At which shear strain between [001] and [100] does the mean nearest-neighbour distance of Ta4BC (I422) come to 2.4084 Å, within 0.0030 Å? Calculations with PBE in the unnamed code are used to answer this. Calculations are available only at the following settings: 0, +2.25, +4.5 and +6.75 %.

Run 1 is made at +2.25 % and gives 2.4283 Å. Being too high, and with the direction not yet known from one run, the result calls for a second run at 0 %. This gives 2.4482 Å. The linear estimate from the last two runs is about +4.5 %. The run is made at +4.5 %, the nearest available setting, and gives 2.4086 Å. The deviation from the target is within the tolerance. The search therefore ends.

The following table summarizes every run described in the text, in the sequence in which it was performed.

| strain (%) | mean nearest-neighbour distance (Å) |
|---|---|
| 2.25 | 2.4283 |
| 0 | 2.4482 |
| 4.5 | 2.4086 |